Density of MnAl6 (Cmcm) as a function of biaxial strain in the (001) plane

The aim is to find the biaxial strain in the (001) plane for which MnAl6 (Cmcm) has a density of 3.282 g/cm³, with a tolerance of 0.005 g/cm³. Each run is a calculation with PBE in SIESTA 5.4.2. Keep in mind that runs exist for 0, +0.75, +1.5 and +2.25 % only.

Starting at 0 %, we obtain 3.345 g/cm³. We know that stretching a crystal usually lowers its density. With the value too high, the next run uses +1.5 % and gives 3.280 g/cm³. This is within the tolerance, so the search stops here.